The goal is a density of 3.72 g/cm³ for Si5GeN8 (Pm), within 0.01 g/cm³. We look for the biaxial strain in the (001) plane that gives it. The runs use PBEsol in VASP 6.6.1. The catch is that runs exist for -3, -1.5, 0, +1.5 and +3 % and for nothing in between.

The first run is at +1.5 %. It gives 3.51 g/cm³. Right now we are too low. From physics, stretching a crystal usually lowers its density. So the next run should use 0 %. That run gives 3.58 g/cm³.

A linear estimate from the last two points puts the target near -3.0 %. We run at -3 %, the closest available setting. That gives 3.72 g/cm³. This meets the target 3.72 g/cm³ within the tolerance. No more runs are needed.

All the runs are collected in the table that follows. The order is the order in which they were made.

```
strain (%)  density (g/cm³)
1.5                    3.51
0                      3.58
-3                     3.72
```